Problem: determine the biaxial strain in the (001) plane that gives Si2P2O (Cmc2_1) a strain normal to the plane of 0.279 % ± 0.020 %. Method: PBE, as run in CP2K. Calculations are available only at the following settings: -2, -1, +1 and +2 %.

The first run, at +1 %, gives -0.096 %. Result so far: too low. Physical basis for the next step: a crystal that is stretched in a plane usually gets thinner across it. Next setting: -2 %, giving 0.271 %. This is within the tolerance, so the search ends.